# Search for a target density among crystals that contain selenium

The search looks among 9 crystals that contain selenium for one with a density of 4.306 g/cm³, within 0.070 g/cm³. Candidates are calculated one by one with r2SCAN+D3(BJ) in VASP. Below, each candidate is listed with its known mean atomic mass.

```json
[
  {"candidate": "Ti4Te5Se3", "structure": "Pm", "mean atomic mass (u)": 88.9},
  {"candidate": "ZrHfNb2Se8", "structure": "P2/m", "mean atomic mass (u)": 90.6},
  {"candidate": "NaGaSeS", "structure": "R3m", "mean atomic mass (u)": 50.9},
  {"candidate": "WMoSeS3", "structure": "Pm", "mean atomic mass (u)": 75.8},
  {"candidate": "TiWSe2S2", "structure": "P-6m2", "mean atomic mass (u)": 75.6},
  {"candidate": "Ga2TeSe", "structure": "P6_3mc", "mean atomic mass (u)": 86.5},
  {"candidate": "NbWSe2S2", "structure": "P3m1", "mean atomic mass (u)": 83.1},
  {"candidate": "Hf2TeSeS2", "structure": "P3m1", "mean atomic mass (u)": 104.6},
  {"candidate": "Pt3SnSe8", "structure": "C2/m", "mean atomic mass (u)": 111.3}
]
```

The choice among crystals that contain selenium is guided by earlier results. Within crystals that contain selenium, a higher mean atomic mass mostly comes with a higher density.

Ti4Te5Se3 comes first and gives a density of 5.733 g/cm³. This is too high, so a crystal with a lower mean atomic mass is next: TiWSe2S2, at 75.6 u. It gives 6.354 g/cm³. TiWSe2S2 goes against the rule of thumb and moves away from the target. Other factors than the mean atomic mass play a part, and the search goes on. Since the value is above the target, NaGaSeS is chosen for its lower mean atomic mass of 50.9 u. Its result is 4.283 g/cm³. This is the crystal that was looked for, and the search ends.